Adjustment of the strain along [111] under uniaxial stress to reach a chosen maximum zone-centre phonon frequency without LO shift for BaZrO3 (cubic perovskite)

For BaZrO3 (cubic perovskite), we look for the strain along [111] under uniaxial stress giving a maximum zone-centre phonon frequency without LO shift of 804.7 cm⁻¹, accepting results within 2.0 cm⁻¹. The calculations use rigid-ion Morse in LAMMPS. The workflow supports runs at the following settings only: -2.4, -1.2, 0, +1.2 and +2.4 %.

At -1.2 %, the initial run yields 826.6 cm⁻¹. The result exceeds the target. To establish the direction, a further run is made at -2.4 %, returning 838.0 cm⁻¹. The last two runs, joined by a straight line, point to about +1.1 %. Running at the nearest available setting, +1.2 %, gives 810.6 cm⁻¹. Drawing a straight line through the two most recent points suggests about +2.0 %. The closest setting that can be used is +2.4 %, yielding 806.1 cm⁻¹. The result is close enough to 804.7 cm⁻¹, and the search stops here after four runs.